The aim here is to find which of 11 crystals of two elements has a transverse speed of sound of 2.08 km/s within 0.10 km/s, calculating the transverse speed of sound with WC in SIESTA 5.4.2 for one candidate at a time. Earlier calculations give the mean nearest-neighbour distance of every candidate, and these values are collected in the following table.

| candidate | structure | mean nearest-neighbour distance (Å) |
|---|---|---|
| Ag3Au | Cu3Au type | 2.87 |
| NaGe2 | CdI2 type | 2.71 |
| SrSe2 | I4/mcm | 2.71 |
| NbP | I4_1md | 2.53 |
| In3Pb | Cmmm | 3.28 |
| MgO | rock salt | 2.12 |
| CsBr | CsCl type | 3.66 |
| CuAu3 | Cu3Au type | 2.82 |
| FeSi | P2_13 | 2.27 |
| AlSb | wurtzite | 2.68 |
| TaFe3 | Fm-3m | 2.53 |

Among crystals of two elements, a larger mean nearest-neighbour distance has mostly gone along with a lower transverse speed of sound in earlier results, which served as a guide in this search.

Starting with AlSb, the calculation yields 2.62 km/s. The value is too high, which points to a crystal with a larger mean nearest-neighbour distance, and Ag3Au, whose mean nearest-neighbour distance is 2.87 Å, yields 1.67 km/s. The two most recent results, joined by a straight line, point to a mean nearest-neighbour distance near 2.79 Å, and CuAu3, with 2.82 Å the closest of those left, gives 1.64 km/s. With CuAu3, the value moves away from the target rather than toward it, so the mean nearest-neighbour distance cannot be the whole story. The search therefore continues. As the result falls short of the target, NaGe2, with a smaller mean nearest-neighbour distance of 2.71 Å, is calculated next and gives 2.03 km/s. That matches 2.08 km/s within the tolerance, so this crystal is the one being looked for.